### Finding a target shear modulus within crystals with the rock-salt structure

Using PET-MAD-S 1.6 in UPET 0.3.1, we calculate the shear modulus of 14 crystals with the rock-salt structure one by one until a value of 60 GPa, within 4 GPa, is found.

The table below lists the volume per atom of the candidates, as obtained in earlier calculations.

```
candidate  volume per atom (Å³)
AlP                       16.17
InSe                      25.23
TaC                       11.10
HfN                       11.62
PbSe                      29.60
PbTe                      35.15
NaF                       12.15
PbS                       26.77
YN                        14.77
LiF                        8.03
LaS                       25.60
WC                        10.34
LaO                       17.07
SnP                       21.37
```

In crystals with the rock-salt structure, as earlier results show, those with a larger volume per atom mostly have a lower shear modulus. The search is directed accordingly. For HfN, the first candidate, the shear modulus comes out as 130 GPa. The value exceeds the target, so we turn to a larger volume per atom and calculate InSe (25.23 Å³), which yields 22 GPa. A linear estimate from the last two results places the target near a volume per atom of 20.44 Å³. The closest remaining candidate is SnP (21.37 Å³), which yields 41 GPa. A straight line through the last two results puts the target at a volume per atom of about 17.51 Å³. Of the crystals left, LaO comes nearest, with 17.07 Å³, and gives 63 GPa. This crystal is therefore the one that was sought, and the search ends after four runs.